Calculations with PBEsol in the unnamed code determine the share of Sc replaced by Ga at which the volume per atom of Sc2GeO5 (C2/c) comes to 11.1 Å³, within 0.1 Å³. The available settings are limited to 0, 33.3, 41.7 and 100 %.

The first run, at 33.3 %, gives 12.1 Å³. This is too high, and one run does not show which way to go. A second run at 41.7 % gives 12.0 Å³. Still short of the target after a step in the right direction, the search moves on to 100 %: 11.1 Å³. The target of 11.1 Å³ is met within the tolerance, and the search is complete.